**Finding the share of Sb replaced by Bi that gives Ge2Sb2Se5 (Cm) the density we want**

Our task is to find the share of Sb replaced by Bi at which Ge2Sb2Se5 (Cm) has a density of 6.617 g/cm³, within 0.050 g/cm³. We shall do this by running PBEsol calculations in VASP 6.6.1. You cannot pick any setting you like, though. A run can be carried out at 0, 25, 50, 75 and 100 % only.

Starting at 25 %, we obtain 5.915 g/cm³. That is too low, and a single run cannot tell us which way to go, so we make a second run at 0 %. It gives 5.686 g/cm³. We moved in the wrong direction. Going to the other side, at 75 %, gives 6.370 g/cm³. We moved in the right direction, but not by enough. The next run is further on, at 100 %, and gives 6.593 g/cm³. This is near enough to 6.617 g/cm³, so we stop after four runs.

For reference, here are all of the runs from this example, in the order we made them.

| share replaced (%) | density (g/cm³) |
|---|---|
| 25 | 5.915 |
| 0 | 5.686 |
| 75 | 6.370 |
| 100 | 6.593 |